We have 12 crystals of space group R-3c. We want one whose effective electron mass is 0.791 mₑ, give or take 0.020 mₑ. Candidates are calculated one by one with r2SCAN in VASP 6.6.1. The geometries come from an earlier relaxation with PBEsol.

The table shows the band gap for every candidate, taken from earlier calculations.

| candidate | band gap (eV) |
|---|---|
| Ga2S3 | 1.2 |
| ZnCO3 | 4.4 |
| NbCuO3 | 0.4 |
| Zn3AuSbO6 | 0.4 |
| GaBO3 | 5.0 |
| Sr3LiAsO6 | 3.6 |
| AlGaO3 | 3.8 |
| ZrPb4O6 | 1.8 |
| CaCO3 | 5.7 |
| LaAlO3 | 4.6 |
| AlInO3 | 2.8 |
| Ga2O3 | 3.4 |

For crystals of space group R-3c, earlier results link band gap and effective electron mass. Where the band gap is larger, the effective electron mass is mostly larger too. That steers the search.

1. The first candidate is ZrPb4O6. Its effective electron mass comes out at 0.567 mₑ.
2. A larger band gap should bring the value up. So we try Ga2O3, at 3.4 eV. The result is 0.248 mₑ.
3. Against the rule of thumb, Ga2O3 takes us further from the target. The band gap is clearly not the only factor. We keep going. A larger band gap should bring the value up. So we try CaCO3, at 5.7 eV. The result is 1.902 mₑ.
4. The last two results, joined by a straight line, point to a band gap of roughly 4.2 eV. Next: ZnCO3 (4.4 eV), result 0.695 mₑ.
5. Drawing a straight line through the last two results suggests a band gap of about 4.5 eV. Next is LaAlO3, which comes nearest with 4.6 eV. It returns 0.795 mₑ.

This crystal meets the target of 0.791 mₑ. The search is complete.